Which of the crystals of space group P4/nmm reaches a target effective hole mass

The aim is to find, among 13 crystals of space group P4/nmm, a crystal with an effective hole mass of 0.633 mₑ within 0.060 mₑ. Candidates are calculated one after another with PBEsol in CP2K.

Earlier calculations give the band gap for every candidate, as shown in the table.

<table>
<tr><th>candidate</th><th>band gap (eV)</th></tr>
<tr><td>RbLiS</td><td>2.782</td></tr>
<tr><td>NbNO5</td><td>1.670</td></tr>
<tr><td>KNaTe</td><td>1.877</td></tr>
<tr><td>PbClF</td><td>3.290</td></tr>
<tr><td>SrClF</td><td>5.958</td></tr>
<tr><td>BaCuTeF</td><td>0.754</td></tr>
<tr><td>BaCuSF</td><td>1.478</td></tr>
<tr><td>KCuTe</td><td>0.564</td></tr>
<tr><td>CsLiSe</td><td>2.334</td></tr>
<tr><td>LaTeF</td><td>0.390</td></tr>
<tr><td>NbPO5</td><td>3.141</td></tr>
<tr><td>BaCuSeF</td><td>1.318</td></tr>
<tr><td>RbLiSe</td><td>2.234</td></tr>
</table>

Within crystals of space group P4/nmm, those with a larger band gap have mostly shown a larger effective hole mass in earlier results, and this guides the search.

For KCuTe, the first candidate, the calculated effective hole mass is 0.275 mₑ. The value falls short of the target, so the next choice is BaCuSF, whose band gap is larger at 1.478 eV. Its result is 0.866 mₑ. A linear estimate based on the last two results points to a band gap of about 1.118 eV, and BaCuSeF, the nearest remaining candidate at 1.318 eV, yields 0.622 mₑ. With this result, the search has found its crystal after three runs.